## Setting the mean nearest-neighbour distance of MgZnPt (Imma) by varying the share of Mg replaced by In

We look for the share of Mg replaced by In that brings the mean nearest-neighbour distance of MgZnPt (Imma) to 2.6613 Å, allowing a tolerance of 0.0040 Å. The calculations use PBEsol in VASP. Since calculations could be done at 0, 25, 50, 75 and 100 % only, the question must be answered among these values.

The search opens with a run at 0 %, which gives 2.6482 Å. 25 % comes next, because the first run sat at an extreme of the range and fell short. It gives 2.6535 Å.

We are closer but not there yet. Going further, to 50 %, yields 2.6724 Å. The target of 2.6613 Å lies between the results for 25 % and 50 %, which are neighbouring settings, but neither result is within the tolerance. The closer of the two is 25 %, at 2.6535 Å. A straight line between them would reach the target at about 35 %.